The question now is at which strain along [0001] under uniaxial stress the mean nearest-neighbour distance of HfTa3C2N2 (P3m1) reaches 2.260 Å, to within 0.001 Å. I answer it with PBE calculations in VASP. The runs I have available cover -2.4, -1.6, -0.8 and 0 % and nothing in between.

Starting at 0 %, I find 2.266 Å. The current result is too high. I use the fact that stretching a crystal usually moves its atoms apart, so -0.8 % is the natural next step. It gives 2.263 Å. A linear estimate based on the last two runs points to about -1.60 %. At -1.6 %, the nearest available setting, the result is 2.260 Å. That is within the tolerance, so I stop here.